# Picking a crystal by its volume per atom: a look at crystals of three elements

We are looking for a crystal with a volume per atom of 26.149 Å³, within 0.600 Å³, among 10 crystals of three elements. The volume per atom of each candidate is calculated with SevenNet-l3i5 in SevenNet 0.13.0, one by one. The mean atomic mass of every candidate is already known:

| candidate | structure | mean atomic mass (u) |
|---|---|---|
| WMo3N2 | C2/m | 83.28 |
| FeNiW6 | Pm-3 | 152.20 |
| SiSn5C6 | P31m | 57.81 |
| MoSiGe | I4mm | 65.55 |
| LiAl2Cu2 | P4/nmm | 37.60 |
| KNa2Te3 | P-62m | 77.98 |
| SrRuO3 | Cmcm | 47.34 |
| MgNb2O6 | P-42_1m | 34.01 |
| Sc4InN5 | Immm | 36.47 |
| AlAuSe2 | P3m1 | 95.47 |

Earlier results for crystals of three elements offer a useful guide: those with a higher mean atomic mass mostly have a larger volume per atom as well. Our first calculation, for SiSn5C6, gives 15.080 Å³. Since the value falls short, we look for a higher mean atomic mass and choose AlAuSe2, with 95.47 u. Its result is 25.986 Å³. This is the crystal we were looking for.